We have 10 crystals of space group Cmmm that contain carbon and want one whose density of states near the Fermi level is 0.35 states/eV per atom, plus or minus 0.01 states/eV per atom. One candidate at a time, we calculate it with PBEsol in the unnamed plane-wave code. Earlier calculations give us the mean nearest-neighbour distance for each candidate. They are collected here:

| candidate | mean nearest-neighbour distance (Å) |
|---|---|
| Ta3VC4 | 2.171 |
| ZrTi3C4 | 2.173 |
| Zr3NbC4 | 2.284 |
| V4C3 | 2.003 |
| W4C3 | 2.143 |
| V4C3O | 2.019 |
| Hf4C3O | 2.269 |
| Zr3TaC4 | 2.278 |
| ZrHf3C4 | 2.306 |
| TiWC | 2.059 |

For crystals of space group Cmmm that contain carbon, the mean nearest-neighbour distance and the density of states near the Fermi level have mostly moved in opposite directions in earlier results: a larger mean nearest-neighbour distance, a lower density of states near the Fermi level. That tells us where to look next.

First we calculate ZrHf3C4. The result is 0.14 states/eV per atom. The value is below the target, so we move to W4C3, with its smaller mean nearest-neighbour distance of 2.143 Å. It gives 0.38 states/eV per atom. If we draw a straight line through the last two points, the target sits at a mean nearest-neighbour distance near 2.163 Å. The closest remaining candidate is Ta3VC4, at 2.171 Å, which gives 0.37 states/eV per atom. Too high. We go to a larger mean nearest-neighbour distance and take ZrTi3C4, whose mean nearest-neighbour distance is 2.173 Å. That gives 0.15 states/eV per atom. So where does that leave us? Going by the results so far and the rule we used to steer the search, the crystal we want should have a mean nearest-neighbour distance somewhere between 2.171 Å and 2.173 Å. None of the candidates we haven't tried yet falls in that window. The closest we got was Ta3VC4, at 0.37 states/eV per atom, so after four runs this is where the search ends without a match.